The volume per atom of CaCd2As2 (P-3m1) should come to 24.87 Å³, give or take 0.02 Å³. We vary the biaxial strain in the (0001) plane and compute the volume per atom with SevenNet-0 in SevenNet 0.13.0. We can only run the calculations at -1.5, -1, -0.5 and 0 %.

The first run, at -1 %, gives 24.76 Å³. So far the result is too low. We know that stretching a crystal usually gives it more volume. This points to 0 %, which gives 25.01 Å³.

A linear estimate from the last two runs points to about -0.56 %. We run the nearest setting, -0.5 %, and get 24.88 Å³. This lies within the tolerance of the target. The search took three runs.